# A mean nearest-neighbour distance to order: picking from crystals of space group Imm2 that contain nitrogen

Among 10 crystals of space group Imm2 that contain nitrogen, we look for one whose mean nearest-neighbour distance is 2.361 Å, give or take 0.020 Å, using PBE+D3 in CP2K 2026.2 to calculate one candidate after another. The following table lists the known mean atomic mass of each candidate.

```
candidate    mean atomic mass (u)
Al3As2N                        41
Al2Ga3Sb3N2                    66
In2B3N5                        33
Ga2BiN3                        65
Ge2N2O                         38
B3PN2                          15
In3As2N                        85
Ga3As2N                        62
Ga2InN3                        49
AlB3N4                         14
```

A pattern from earlier results for crystals of space group Imm2 that contain nitrogen helps here: those whose mean atomic mass is higher mostly have a mean nearest-neighbour distance that is larger. We begin with Al3As2N. Its mean nearest-neighbour distance comes out as 2.104 Å. The value falls short, which calls for a higher mean atomic mass. Next comes Ga3As2N, with 62 u, and it yields 2.154 Å. Since the result is too low, the search turns to In3As2N, whose mean atomic mass is higher at 85 u. Its result is 2.356 Å. This is the crystal the search was looking for, found after three runs.